This search looked for the biaxial strain in the (10-10) plane that brought the volume per atom of AlGa5N6 (P3m1) to 11.016 Å³, with a tolerance of 0.030 Å³, using PBE in the unnamed code. The set of settings at which runs could be made was restricted to -3.6, -2.4, -1.2 and 0 %.

At 0 %, the first run gave 11.572 Å³.

The run left the value too high. As stretching a crystal usually gives it more volume, the setting was moved to -1.2 %, and the result was 11.380 Å³.

A straight line through the last two runs reached the target at about -3.5 %. The nearest setting available was -3.6 %, which gave 11.008 Å³.

This met the tolerance, and no further runs were needed. In total, three runs were made.